Which strain along [0001] under uniaxial stress brings ZrMoN2 (P-6m2) to the wanted volume per atom?

Our target is a volume per atom of 11.044 Å³ for ZrMoN2 (P-6m2), within 0.007 Å³. We vary the strain along [0001] under uniaxial stress and calculate each setting with revPBE in GPAW. We restrict the search to -1.2, 0, +1.2 and +2.4 %, since the setup allows runs at these settings only.

Our first run uses 0 % and returns 11.088 Å³. The result so far is too high. Since stretching a crystal usually gives it more volume, the search moves to −1.2 %, which gives 11.040 Å³. The value is close enough to 11.044 Å³, so no further runs follow. If we interpolate between the runs, exactly 11.044 Å³ falls at about −1.10 %.